I looked for one of 14 crystals that contain aluminium with an effective hole mass of 2.89 mₑ within 0.07 mₑ, calculating the candidates one by one with LDA in CP2K 2026.2. For the geometries, I used structures that had been relaxed with PBE beforehand. Earlier calculations already give us the minimum direct gap for every candidate, listed here:

| candidate | structure | minimum direct gap (eV) |
|---|---|---|
| GaAlN2 | Pmn2_1 | 2.7 |
| Al5GaN6 | Cm | 3.6 |
| Al3Ga5N8 | Cm | 2.5 |
| Al2O3 | Ia-3 | 5.2 |
| YAlN2 | P3m1 | 2.4 |
| Sc3Al2N5 | Immm | 1.0 |
| Sc2AlN3 | Immm | 1.5 |
| Al5SbAs3P | R3m | 0.5 |
| AlGaInN3 | Cm | 1.2 |
| Sc4AlGaN6 | C2/m | 0.9 |
| Sc4AlInN6 | C2 | 1.7 |
| Al4GaIn2P7 | Imm2 | 1.3 |
| YAl2BN4 | P3m1 | 2.0 |
| Sc3AlInN5 | R3m | 1.5 |

For crystals that contain aluminium, previous results suggest that where the minimum direct gap is larger, the effective hole mass is mostly larger too. I let that guide the search. For AlGaInN3, the first candidate, the effective hole mass came out as 0.45 mₑ. Too low, so I moved to a crystal with a larger minimum direct gap, namely Al5GaN6 (3.6 eV), which gave 0.67 mₑ. Being below the target, this pointed towards a larger minimum direct gap, so I took Al2O3 next, with a minimum direct gap of 5.2 eV, and got 2.91 mₑ. So this is the crystal in question, and the search ended after three runs.